For GaAs (zinc blende) I wanted the biaxial strain in the (001) plane at which the volume per atom reaches 23.93 Å³, within 0.04 Å³. I searched for it with PW91 calculations in SIESTA. Runs can be done at -2.4, -1.6, -0.8 and 0 % and at no other setting.

My first run was at 0 %. It gave 24.17 Å³. The current value is too high. Stretching a crystal usually gives it more volume, so I chose -1.6 % as the next setting. It gave 23.70 Å³. The last two runs put the target at about -0.82 % on a straight line. At -0.8 %, the nearest available setting, I got 23.93 Å³. Since this lies within the tolerance, no further runs were needed. The search took three runs in total.